At what pressure does the density of Si2GeSnC2 (Imm2) reach 5.20 g/cm³, to within 0.02 g/cm³? We answer this with calculations using r2SCAN in VASP 6.6.1. We can carry out runs at 0, 3, 6 and 9 GPa and at no other settings.

We begin at 0 GPa and obtain 4.99 g/cm³. So far the value is too low. Physics gives a clear hint here: pressure raises the density. Following that hint, we move to 6 GPa and obtain 5.21 g/cm³. That is close enough to the target of 5.20 g/cm³, so we stop.